The aim is the pressure giving Li5BrCl4 (I4/mmm) a minimum direct gap of 6.970 eV, within 0.007 eV, found by r2SCAN+rVV10 calculations in the unnamed plane-wave code. The runs are restricted to 0, 4, 8, 12 and 16 GPa.

A first calculation at 0 GPa yields 6.839 eV.

With the first run at the end of the range already too low, the remaining candidates lie on one side. Of these, 8 GPa comes next and gives 6.966 eV.

The target of 6.970 eV is thus met within the tolerance.